We sought the biaxial strain in the (001) plane at which the volume per atom of CsCu2Cl3 (Cmcm) reaches 27.8 Å³ to within 0.1 Å³, using r2SCAN calculations in VASP 6.6.1. Runs are available at 0, +1.5, +3 and +4.5 % and at no other settings.

The search started at 0 %, where the value obtained was 26.3 Å³. The value obtained so far was too low. Since stretching a crystal usually gives it more volume, the next run used +1.5 %, which gave 26.7 Å³.

A straight line through the last two points reaches the target at about +5.6 %. The nearest available setting is +4.5 %, which gave 27.8 Å³. The result is within the tolerance, and no further runs were needed. In total the search took three runs.